## Finding the share of La replaced by Y that gives La3NbO7 (Cmcm) a target mean nearest-neighbour distance

Calculations with MACE-MPA-0 in MACE are used to find out at which share of La replaced by Y the mean nearest-neighbour distance of La3NbO7 (Cmcm) equals 2.140 Å, to within 0.002 Å. The set of settings for which runs can be carried out is fixed to 0, 33.3, 50, 83.3 and 100 %.

The first run, at 83.3 %, gives 2.118 Å. The value is too low. Since one run alone does not tell which direction raises it, a second run follows at 100 %, giving 2.112 Å. A straight line through the last two runs reaches the target at about 22 %. The nearest available setting is 33.3 %, which gives 2.143 Å. The runs at 33.3 % and 83.3 % bracket the target. A run at 50 %, which lies between them, gives 2.139 Å. That is close enough to the target of 2.140 Å, and the search stops after four runs.